Goal: find, among 16 crystals that contain magnesium, a crystal whose band gap is 1.024 eV within 0.080 eV. Calculations use LDA in VASP, one candidate at a time.

Known formation energies of the candidates, taken from earlier calculations:

| candidate | structure | formation energy (eV/atom) |
|---|---|---|
| Mg4AlIn3 | R-3m | -0.070 |
| MgTiSnO5 | Cmc2_1 | -2.808 |
| MgZrAlIr | F-43m | -0.683 |
| Mg3Cd4 | C2/m | -0.081 |
| MgZnCu | Imma | -0.215 |
| MgGeO3 | P4mm | -2.251 |
| Mg3CdSe3S | R3m | -1.120 |
| MgCu2 | cubic Laves | -0.146 |
| MgRh2O4 | spinel | -1.618 |
| MgCdNi4O8 | F-43m | -1.380 |
| MgZrTlIr | F-43m | -0.341 |
| MgZn4Te5 | I-4m2 | -0.471 |
| MgZnTe2 | P-4m2 | -0.595 |
| MgCo2S4 | spinel | -0.840 |
| Mg2ZrHfO6 | P4/mmm | -2.913 |
| Mg2Co3Ni3C2 | P4mm | -0.193 |

Previous data on crystals that contain magnesium link a higher formation energy to a smaller band gap in most cases, and that steers which candidate comes next. Mg2Co3Ni3C2 is calculated first and gives 0.000 eV. The result lies below the target, so the search moves to a lower formation energy. MgCdNi4O8, at -1.380 eV/atom, gives 0.000 eV. Below target, so the next pick is MgGeO3, whose formation energy, -2.251 eV/atom, is lower. Result: 1.532 eV. Above target, so the next pick is MgRh2O4, whose formation energy, -1.618 eV/atom, is higher. Result: 1.043 eV. Close enough to 1.024 eV. This crystal is the one, found after four runs.